## Search among films that contain silicon for a set electron affinity

This memo tracks a search over 10 films that contain silicon. Target electron affinity: 3.81 eV, within 0.20 eV. Runs use PBEsol in SIESTA, one crystal at a time. All geometries come from a prior relaxation with PBE. Band gap for each candidate, known from earlier calculations:

<table>
<tr><th>candidate</th><th>crystal structure</th><th>film</th><th>band gap (eV)</th></tr>
<tr><td>Si2C(100)</td><td>Imm2</td><td>9.7 Å</td><td>0.47</td></tr>
<tr><td>TiSiO4(100)</td><td>Cmmm</td><td>12.6 Å</td><td>1.28</td></tr>
<tr><td>Sc2Si2O7(110)</td><td>C2/m</td><td>5.1 Å</td><td>3.53</td></tr>
<tr><td>SiSnC2(11-20)</td><td>P3m1</td><td>6.7 Å</td><td>0.72</td></tr>
<tr><td>SiC(10-10)</td><td>P6_3mc</td><td>10.7 Å, H-capped</td><td>2.46</td></tr>
<tr><td>TiSi2O6(001)</td><td>C2/c</td><td>5.0 Å</td><td>0.55</td></tr>
<tr><td>Si3Ge(100)</td><td>C2</td><td>6.8 Å, H-capped</td><td>0.58</td></tr>
<tr><td>Sc2TiSiO7(010)</td><td>Cm</td><td>4.4 Å</td><td>3.08</td></tr>
<tr><td>SiGeSn(010)</td><td>Cm</td><td>6.3 Å, H-capped</td><td>1.44</td></tr>
<tr><td>Si2GeSnC2(010)</td><td>Cm</td><td>3.5 Å</td><td>1.22</td></tr>
</table>

The choice follows a trend seen in earlier results. For films that contain silicon, those with a larger band gap mostly have a smaller electron affinity. Start: SiGeSn(010), with an electron affinity of 3.27 eV. The result is below target. We move to a smaller band gap and pick Si2GeSnC2(010) (1.22 eV). Result: 3.73 eV. This crystal fits the target 3.81 eV. The search ends here, after two runs.